At what thickness of a hydrogen-capped film with (111) faces is the minimum direct gap of Si (diamond) equal to 2.38 eV, within 0.02 eV? We settle this with HSE06 calculations in Quantum ESPRESSO 7.5. Before these calculations, the crystal structures were relaxed with a different method, r2SCAN. Calculations can be done at 6.3, 9.4, 12.6 and 15.7 Å and at no other settings.

Starting at 9.4 Å, we obtain 2.54 eV. This lies above the target. To see which way the value moves, we run at 6.3 Å as well and get 2.75 eV. Wrong direction. Going to the other side, at 12.6 Å, we get 2.45 eV. Closer, but short of the target, so the next run is at 15.7 Å, a bit further. Result: 2.39 eV. This lands close enough to 2.38 eV, and we stop.